At which pressure does the volume per atom of Sr2ZrNbO6 (P4/mmm) reach 13.22 Å³, within 0.10 Å³? We answer this with calculations using PET-OMat-S in UPET 0.3.1. Only the settings 0, 4, 8 and 16 GPa can be used for the runs, so we have to pick from this list.

Our first run is at 0 GPa. It gives 14.12 Å³. So far the value is too high. Here some physics helps: pressure lowers the volume per atom. Following that, we try 8 GPa and get 13.49 Å³. Good direction, but not enough. We try 16 GPa, further on, which gives 12.99 Å³. Neither 8 GPa nor 16 GPa gets within the tolerance, even though the target of 13.22 Å³ lies between their results and no setting lies between them. We take 16 GPa as the closest, with 12.99 Å³. For a rough idea, a straight line between the two results meets the target at about 12.3 GPa.